The aim is to set the biaxial strain in the (11-20) plane so that TiCoGe (P-62m) reaches a mean nearest-neighbour distance of 2.4534 Å, to within 0.0010 Å. Calculations with PBE in Quantum ESPRESSO 7.5 are used for this. Bear in mind that the runs are limited to -1.2, 0, +1.2 and +2.4 %.

The first run is at 0 %. It gives 2.4684 Å. So far the value is too high. Since stretching a crystal usually moves its atoms apart, the search moves to -1.2 %. The result is 2.4527 Å. That lies within the tolerance. The search is complete after two runs. An interpolation between the runs puts the exact value of 2.4534 Å at roughly -1.15 %.